At what share of Sn replaced by Ge does the lattice parameter a of BaSn3 (P6_3/mmc) come to 6.79 Å, within a tolerance of 0.02 Å? This is settled by calculations at the PET-OMAD-S level in UPET. Calculations are, however, available only at 0, 16.7, 66.7, 83.3 and 100 %, so the answer must be drawn from these settings alone.

Starting at 66.7 %, one obtains 6.95 Å. The value exceeds the target. Since one run alone does not reveal the direction of change, a further calculation is performed at 83.3 %, yielding 6.89 Å. Since the previous step fell short, the setting is advanced to 100 %, where the result is 6.79 Å. The target of 6.79 Å is thereby met to within the tolerance, and the search stops here.

The runs described above are listed in the table below, in the order in which they were carried out.

```
share replaced (%)	a (Å)
66.7	6.95
83.3	6.89
100	6.79
```